We look for the biaxial strain in the (001) plane that brings the isotopically pure lattice thermal conductivity at 300 K of MgO (rock salt) to 63 W/(m K), with a tolerance of 2 W/(m K). Each run uses PET-OMAD-S in UPET 0.3.1. For this task, you pick your runs from -2.4, -1.2, 0, +1.2 and +2.4 % and from nothing else.

A first calculation at 0 % gives 54 W/(m K). This lies too low. To learn which way the value moves, a second run at +2.4 % follows, giving 37 W/(m K). A straight line through the last two runs reaches the target at about -1.3 %. The nearest available setting is -1.2 %, which gives 62 W/(m K). That meets the target within the tolerance. The search ends here, after three runs.